In this section I look for the share of Zr replaced by Ti that brings the mean nearest-neighbour distance of Zr3HfO8 (Amm2) to 2.0717 Å, within 0.0090 Å, with calculations done in VASP at the PBEsol level. Only the settings 0, 33.3, 66.7 and 100 % were available for the runs.

Starting at 33.3 %, the calculation returns 2.0052 Å. The result is below the target, but with only one run it is not clear in which direction to change the setting, so I ran a second calculation at 100 %, giving 1.8819 Å. The last step went in the wrong direction, so the next run was made on the other side at 0 %, which gives 2.0707 Å. As this falls within the allowed deviation from 2.0717 Å, the search stopped here, having taken three runs in total.